**Finding the pressure that gives AlB3N4 (Pmm2) a target lattice parameter a**

At what pressure does the lattice parameter a of AlB3N4 (Pmm2) come to 2.6251 Å, within 0.0007 Å? To find out, we ran PBE+D3(BJ) calculations in VASP 6.6.1 at several settings. The calculations can only be carried out at 0, 1, 2, 3 and 4 GPa, so the answer has to come from among these settings.

A first run at 3 GPa comes out at 2.6285 Å. Our current value is too high. Physics points the way here: pressure usually shortens the lattice parameters. Following that, we moved to 4 GPa and obtained 2.6254 Å. That does it: 4 GPa gives 2.6254 Å, within the tolerance of the target, after two runs altogether.